Which of 9 crystals that contain zinc gives a maximum zone-centre phonon frequency without LO shift of 619.80 cm⁻¹? We accept results within 20.00 cm⁻¹. Calculations use r2SCAN in the unnamed code, one candidate at a time. We list the mean atomic mass of each candidate, which is already known.

```
candidate                 mean atomic mass (u)
Zn5Cd2Te7 (R3m)                         103.21
ZnBiAsSe (R3m)                          107.06
ZnCdO2 (P-4m2)                           52.45
ZnAg2SiS4 (Pmn2_1)                       54.68
KZnF3 (cubic perovskite)                 32.29
ZnCdTe2 (Pmn2_1)                        108.25
HfZnGa2N4 (I-42m)                        54.92
Mg2Zn2CdO5 (Imm2)                        37.18
V2Zn5Fe (P-4m2)                          60.58
```

Earlier results for crystals that contain zinc show a trend. Those with a higher mean atomic mass mostly have a lower maximum zone-centre phonon frequency without LO shift. We use this to guide the choice.

For ZnCdTe2, the first candidate, we get 173.48 cm⁻¹. Below target. The next choice is Mg2Zn2CdO5, with a lower mean atomic mass of 37.18 u. Its result is 609.36 cm⁻¹. This crystal matches the target within the tolerance. The search is done.